### Target shear modulus in crystals that contain sodium: candidate search

The question is which of 10 crystals that contain sodium reaches a shear modulus of 12.0 GPa within 3.0 GPa. Calculations with SevenNet-l3i5+D3(BJ) in SevenNet 0.13.0 address one candidate at a time.

The table below lists the formation energy of every candidate, taken from earlier calculations.

```
candidate,structure,formation energy (eV/atom)
Na3Ag2Cl5,C2/m,-1.371
KNaTa2O6,P4/mmm,-2.711
Na2PbO2,P2_12_12_1,-1.342
NaLiAl2O4,C2/m,-2.725
NaCaBO3,C2/c,-2.610
Na2NbSbO6,R-3,-2.074
NaYSn2O6,P4/mmm,-2.089
CsNaI2O8,R-3m,-0.791
Na3AsSe3,R3c,-0.832
NaLi7O4,Cm,-1.840
```

Guide for the choice: in earlier results on crystals that contain sodium, those with a higher formation energy mostly had a lower shear modulus.

The search begins with Na2NbSbO6, which gives 59.8 GPa. Too high. Next is Na2PbO2, with the higher formation energy of −1.342 eV/atom, giving 17.6 GPa. Above target. Na3AsSe3, whose formation energy is higher at −0.832 eV/atom, gives 10.2 GPa. This crystal matches the target of 12.0 GPa. The search ends after three runs.